For 10 crystals that contain nickel, a volume per atom of 15.16 Å³ is sought, within 0.10 Å³. One candidate at a time is calculated, using PBE in SIESTA 5.4.2.

Known values of mean atomic mass are given for all candidates in the following table.

```
candidate           mean atomic mass (u)
YHfCoNi (Pmc2_1)                   96.26
Ni3Pt (Cu3Au type)                 92.79
NiIr2Mo2Si4 (P3m1)                 83.04
NiRuSi4 (P4/nmm)                   45.35
Al3NiCu3 (Cm)                      47.18
NiPtSi4 (R-3m)                     61.02
NiSi (Pnma)                        43.39
CoNiRu2Si8 (P2/m)                  45.37
Al3Ni (Cmmm)                       34.91
NiH2SeO5 (C2/c)                    24.41
```

It has been found for crystals that contain nickel that, where the mean atomic mass is higher, the volume per atom is mostly larger as well. This guides the search.

The search begins with NiRuSi4. It gives 14.45 Å³. The value is too low. The next candidate, Al3NiCu3, has a higher mean atomic mass (47.18 u). For it, 12.82 Å³ is obtained. The result for Al3NiCu3 does not follow the rule of thumb. It is further from the target. More than the mean atomic mass must matter. The search continues. Since the value is below the target, the next candidate has a higher mean atomic mass: NiIr2Mo2Si4 at 83.04 u, giving 15.68 Å³. The value is too high. The next candidate, NiPtSi4, has a lower mean atomic mass (61.02 u). For it, 15.22 Å³ is obtained. With this crystal, the search is complete after four runs.